In this section, 11 crystals that contain gallium were searched for one with a density of states at the Fermi level of 0.08 states/eV per atom to within 0.01 states/eV per atom. The runs were made one after another with PBE+D3(BJ) in GPAW. For every candidate, the mean atomic mass had been known beforehand. The values are given below.

| candidate | structure | mean atomic mass (u) |
|---|---|---|
| GaAsTeSe2 | R3m | 86 |
| Ga4Te3Se3 | Cm | 90 |
| GaSe | P6_3/mmc | 74 |
| ScGaTeSe2 | R3m | 80 |
| GaS | rock salt | 51 |
| GaS | zinc blende | 51 |
| AlGaTeSe2 | R3m | 76 |
| GaTe | rock salt | 99 |
| GaSbTeSe2 | R3m | 95 |
| GaBiTeSe2 | R3m | 113 |
| Ga2Te2S | R3m | 85 |

For crystals that contain gallium, earlier work had found that the density of states at the Fermi level tended to be lower when the mean atomic mass was higher. This served as a guide in choosing candidates. A first calculation, for GaS (rock salt), gave a density of states at the Fermi level of 0.44 states/eV per atom. Since the result was too high, the search moved to Ga2Te2S, a crystal with a higher mean atomic mass of 85 u. Its value was 0.38 states/eV per atom. This was too high, so a crystal with a higher mean atomic mass was taken next: GaBiTeSe2, whose mean atomic mass was 113 u. It gave 0.09 states/eV per atom. This crystal matched the target, and the search was complete after three runs.